Which of 14 crystals of space group Fm-3m has a Young's modulus of 223.52 GPa, within 8.00 GPa? The Young's modulus is calculated with PET-OMat-S in UPET, one candidate at a time.

Earlier calculations give the volume per atom of each candidate:

| candidate | volume per atom (Å³) |
|---|---|
| Fe3Sn | 13.56 |
| Cs2NaCoF6 | 16.88 |
| Lu2Sc6CN | 20.34 |
| Ba2TiMoO6 | 13.63 |
| Rb2WCl6 | 30.11 |
| Ba2HgTeO6 | 15.77 |
| Cu6Br3N | 17.48 |
| Sr2FeTeO6 | 13.17 |
| Li7Mo | 17.97 |
| TaRuPb2O6 | 13.10 |
| MnFePt6 | 15.02 |
| ZrNiF6 | 16.48 |
| Ti2SnPbO6 | 12.42 |
| TiMo3 | 15.70 |

Earlier results for crystals of space group Fm-3m show that those with a larger volume per atom mostly have a lower Young's modulus. This guides the choice of the next candidate. For the first candidate, Fe3Sn, the result is 91.83 GPa. This is too low, so the next candidate has a smaller volume per atom: Ti2SnPbO6, at 12.42 Å³. It gives 220.61 GPa. The match is within the tolerance, so the search over crystals is complete.